Selecting a crystal from crystals of space group Pmn2_1 by its shear modulus

Using PET-OMAD-S in UPET 0.3.1, I calculate the shear modulus of 12 crystals of space group Pmn2_1 one at a time until one reaches 82.5 GPa within 3.0 GPa. Earlier calculations provide the volume per atom for all candidates, as follows.

| candidate | volume per atom (Å³) |
|---|---|
| ScNbSi2 | 16.13 |
| WBiAs | 21.62 |
| LiCuCl2 | 19.18 |
| ZnHgSe2 | 25.31 |
| LuHO2 | 10.85 |
| AuRhGe2 | 16.25 |
| LiCuBr2 | 23.01 |
| LiCuI2 | 28.76 |
| Li3BiO4 | 11.93 |
| HfVB2 | 10.77 |
| InPt2Sb | 19.17 |
| InAlN2 | 12.75 |

For crystals of space group Pmn2_1, earlier results link a larger volume per atom to a lower value of shear modulus in most cases. I pick candidates with this in mind.

The search begins with LiCuI2. Its shear modulus is 8.8 GPa. Too low, so I move to a smaller volume per atom and pick LiCuCl2 (19.18 Å³). The result is 7.7 GPa. The rule of thumb fails for LiCuCl2: its result is further from the target. So the volume per atom does not settle it, and I keep searching. Since the result falls short, HfVB2 is chosen for its smaller volume per atom of 10.77 Å³. Result: 169.9 GPa. Drawing a straight line through the last two points, I expect the target near a volume per atom of 15.30 Å³. I take ScNbSi2, at 16.13 Å³ the nearest one left, and get 82.6 GPa. That matches the target of 82.5 GPa within the tolerance, and I stop after four runs.